One candidate at a time, r2SCAN calculations in VASP are used to find which of 9 crystals of space group I-42m that contain nitrogen reaches a lattice parameter a of 4.4046 Å, to within 0.0400 Å. Candidates and their mean atomic masses, known in advance:

| candidate | mean atomic mass (u) |
|---|---|
| GaAl3N4 | 25.84 |
| Al4CN2O | 20.49 |
| Ga4AsPN2 | 51.60 |
| CsKY2Cd2N4 | 63.07 |
| In4AsPN2 | 74.15 |
| Al4SeCN2 | 28.37 |
| Al4AsPN2 | 30.23 |
| Ga4SbPN2 | 57.45 |
| Ga3InN4 | 47.50 |

The selection was guided by earlier results for crystals of space group I-42m that contain nitrogen, according to which those with a higher mean atomic mass mostly have a larger lattice parameter a. The search begins with CsKY2Cd2N4, which gives 5.9566 Å. Above target, hence a candidate with a lower mean atomic mass: Al4CN2O (mean atomic mass 20.49 u) gives 4.3874 Å. The crystal sought is therefore this one. No further candidates were examined.